The aim is to identify, among 9 crystals that contain platinum, a crystal with a Fermi velocity of 3.48 ×10⁵ m/s within 0.20 ×10⁵ m/s, calculating the Fermi velocity of one candidate after another with rVV10 in VASP.

The table below lists the volume per atom for each candidate, taken from earlier calculations.

| candidate | structure | volume per atom (Å³) |
|---|---|---|
| PtSi | zinc blende | 20.5 |
| Cu2AuPt | F-43m | 15.2 |
| PtSi | CsCl type | 15.1 |
| Fe3Pt | Cu3Au type | 13.3 |
| Al2Pt | I4/mmm | 15.6 |
| FePt2 | P-3m1 | 15.2 |
| PtSi | wurtzite | 20.3 |
| FePt | WC type | 14.5 |
| PtSi | rock salt | 16.7 |

Among crystals that contain platinum, a larger volume per atom has generally gone together with a higher Fermi velocity in earlier results, which helps to decide which candidate to try. The crystal PtSi (CsCl type) comes first, and its Fermi velocity turns out to be 8.52 ×10⁵ m/s. The value is too high, which points to a smaller volume per atom. The next choice, Fe3Pt at 13.3 Å³, yields 3.02 ×10⁵ m/s. The value is too low, which points to a larger volume per atom. The next choice, FePt at 14.5 Å³, yields 3.56 ×10⁵ m/s. The target of 3.48 ×10⁵ m/s is met by FePt, at 3.56 ×10⁵ m/s, after three runs in total.